Screening crystals of space group Imma that contain molybdenum for a chosen formation energy

Out of 8 crystals of space group Imma that contain molybdenum, we want the one with a formation energy of -0.1320 eV/atom, within 0.0200 eV/atom. Candidates are calculated in turn with PBEsol, using GPAW. Here is the mean atomic mass of every candidate, which we know beforehand.

```json
[
  {"candidate": "WMoSi4", "mean atomic mass (u)": 65},
  {"candidate": "ZrWMo", "mean atomic mass (u)": 124},
  {"candidate": "HfNiMo", "mean atomic mass (u)": 111},
  {"candidate": "PdMoS4", "mean atomic mass (u)": 55},
  {"candidate": "TiMoN", "mean atomic mass (u)": 53},
  {"candidate": "MoSnS4", "mean atomic mass (u)": 57},
  {"candidate": "TiTaMo", "mean atomic mass (u)": 108},
  {"candidate": "WMo", "mean atomic mass (u)": 140}
]
```

For crystals of space group Imma that contain molybdenum, earlier results point to a pattern: when the mean atomic mass is higher, the formation energy is mostly higher as well. We choose candidates with that in mind. For PdMoS4, the first candidate, the formation energy is -0.3611 eV/atom. Since that is too low, we choose WMoSi4, with a higher mean atomic mass of 65 u, and obtain -0.5185 eV/atom. WMoSi4 broke the pattern and moved away from the target. Mean atomic mass is only a guide, and we continue the search. Since that is too low, we choose HfNiMo, with a higher mean atomic mass of 111 u, and obtain -0.2142 eV/atom. A straight line through the last two results puts the target at a mean atomic mass of about 123 u. The nearest remaining candidate is ZrWMo, at 124 u, and it gives -0.1340 eV/atom. The search ends with ZrWMo at -0.1340 eV/atom, after four runs.